The biaxial strain in the (001) plane is sought at which the strain normal to the plane of In4SbAs2P (Pmm2) comes to 3.381 %, to within 0.300 %. Runs use GFN1-xTB with tblite 0.8.0. The answer is limited to the computed settings, which are -2.4, -1.2, +1.2 and +2.4 %.

At -1.2 %, the starting point, the result is 1.666 %.

The current result is too low, and a crystal that is stretched in a plane usually gets thinner across it. The search therefore moves to -2.4 %. This gives 3.301 %.

This is within the tolerance of the target, and the search ends after two runs.